The search covers 11 crystals that contain phosphorus, looking for a mean nearest-neighbour distance of 2.3752 Å with a tolerance of 0.0300 Å. Each candidate is calculated separately with r2SCAN+D3(BJ) in GPAW.

Known values of mean atomic mass for the candidates are as follows.

| candidate | mean atomic mass (u) |
|---|---|
| Al2PN (P3m1) | 25 |
| NaHgP (P6_3mc) | 85 |
| Li3P (Fm-3m) | 13 |
| BP (zinc blende) | 21 |
| WMoP2I2 (Pmc2_1) | 99 |
| AsP (R3m) | 53 |
| AlB5P2N4 (Amm2) | 17 |
| AlB7P8 (Pmm2) | 22 |
| Li9PN2 (R-3m) | 10 |
| Al4AsP3 (P3m1) | 34 |
| Ga3Sb2P (P3m1) | 81 |

Within crystals that contain phosphorus, those with a higher mean atomic mass have mostly shown a larger mean nearest-neighbour distance in earlier results, and the selection follows this rule.

For BP, the first candidate, the result is 1.9575 Å.

With the result below the target, the search moves to a higher mean atomic mass and takes AsP (53 u), which gives 2.4145 Å.

The value is too high, which points to a lower mean atomic mass. The next candidate, Al4AsP3 at 34 u, gives 2.3773 Å.

This crystal meets the target of 2.3752 Å, so the search ends after three runs.